Adjusting the biaxial strain in the (001) plane to set the density of Si2Ge3Sn (I-4m2)

At which biaxial strain in the (001) plane does the density of Si2Ge3Sn (I-4m2) reach 4.674 g/cm³, within 0.008 g/cm³? Calculations with PBEsol in VASP 6.6.1 answer this. Calculations are available only at the following settings: -1.5, -0.75, 0, +0.75 and +1.5 %.

The search starts at 0 %, where the calculation gives 4.637 g/cm³.

The value so far is too low. Since stretching a crystal usually lowers its density, the next setting lies on the side that corrects this, and it is -0.75 %. It gives 4.679 g/cm³. This lies within the tolerance of the target, so the search ends after two runs.